# Si3Sn (P3m1): finding the thickness of a hydrogen-capped film with (11-20) faces that gives a chosen minimum direct gap

The aim here is to find the thickness of a hydrogen-capped film with (11-20) faces that gives Si3Sn (P3m1) a minimum direct gap of 2.132 eV, within 0.080 eV. I ran the calculations with HSEsol in the unnamed plane-wave code. The geometries were relaxed with r2SCAN in a separate step before I ran these calculations. Runs can be done at 4, 6, 8 and 10 Å and at no other setting.

At 8 Å, the first run gave 2.479 eV. The result lies above the target, but one run says nothing about the direction, so I added a run at 4 Å. That gave 3.776 eV.

This took the value further from the target. I went the other way, to 10 Å, and got 2.114 eV. Since this lies within the tolerance, no further runs were needed. The search took three runs in total.